Finding the biaxial strain in the (001) plane that gives AlGaO3 (C2/m) a target effective hole mass

We look for the biaxial strain in the (001) plane at which AlGaO3 (C2/m) has an effective hole mass of 2.805 mₑ, within 0.090 mₑ, and run PBEsol calculations in VASP 6.6.1 to find it. For this question, the data set offers runs at -3, -2, -1 and 0 % and nowhere else.

A first run at 0 % returns 4.088 mₑ. A value that is too high at the outermost setting leaves only one direction open. The search therefore tries -1 % next and obtains 3.323 mₑ. Drawing a straight line through the last two results, we expect the target at about -1.7 %. The run at -2 %, the nearest option, yields 2.761 mₑ. This value falls within the tolerance of the target, so the search ends here after three runs.